Which of 10 crystals that contain aluminium has an effective electron mass of 0.30 mₑ, within 0.02 mₑ? We calculate the effective electron mass one candidate at a time with PBEsol in VASP. For each candidate, we already know the minimum direct gap from previous calculations. The table collects these values.

```
candidate    structure  minimum direct gap (eV)
Al2Ga2SbAs3       Fmm2                    0.651
Al3GaSe6            R3                    0.786
AlGaSe3         Pmn2_1                    0.545
Al2GaP2N            Cm                    0.382
NbAlSiGeO8       I-4m2                    3.753
Sc5AlGaN7           Cm                    1.042
MgAlNO          Pmc2_1                    3.145
Al5B2As7           R3m                    0.352
AlGaCu2O4         R-3m                    2.115
Al3CuAs2S2       P-4m2                    1.144
```

Earlier results for crystals that contain aluminium suggest a rule of thumb. If the minimum direct gap is larger, the effective electron mass is mostly larger as well, and this steers the search. For AlGaSe3, the first candidate, we get 0.18 mₑ. The value falls short, and Sc5AlGaN7 (minimum direct gap 1.042 eV, which is larger) comes next, giving 0.30 mₑ. The search therefore ends with this crystal as the one we are looking for.